# Finding the biaxial strain in its plane that gives AlGaTe2 (single layer) the wanted film height

We look for the biaxial strain in its plane that gives AlGaTe2 (single layer) a film height of 5.08 Å, within 0.01 Å. Each run is a PBEsol calculation in VASP 6.6.1. The available settings are -1.6, -0.8, 0, +0.8 and +1.6 %. No other values can be used.

The search starts at 0 %, with a result of 5.04 Å.

The value is too low. We do not yet know the direction. A second run at -1.6 % gives 5.11 Å.

We draw a straight line through the last two results. It meets the target at about -0.91 %. We run at -0.8 %, the closest setting we have, and get 5.08 Å.

We are close enough to 5.08 Å now, so we stop. In total we made three runs.